The volume per atom of HfNb2Pb3O9 (Cmmm) depends on the biaxial strain in the (001) plane. Runs with SevenNet-0 in SevenNet are used to find where it comes to 13.75 Å³, within 0.04 Å³. Runs can only be done at -2.4, -1.2, 0, +1.2 and +2.4 %. Nothing in between is available.

Starting at 0 %, the calculation returns 14.05 Å³. We know that stretching a crystal usually gives it more volume. With the value so far too high, the next setting to try is -2.4 %. It gives 13.61 Å³. A straight line through the two latest runs crosses the target at about -1.6 %. The run at -1.2 %, nearest to this, gives 13.83 Å³. The search ends without a setting inside the tolerance. 13.75 Å³ falls between the results for -2.4 % and -1.2 %. Closest: -1.2 %, with 13.83 Å³. Interpolating linearly between the two gives roughly -1.6 %.

Each run described in this section is given in the table, ordered by when it was made.

| strain (%) | volume per atom (Å³) |
|---|---|
| 0 | 14.05 |
| -2.4 | 13.61 |
| -1.2 | 13.83 |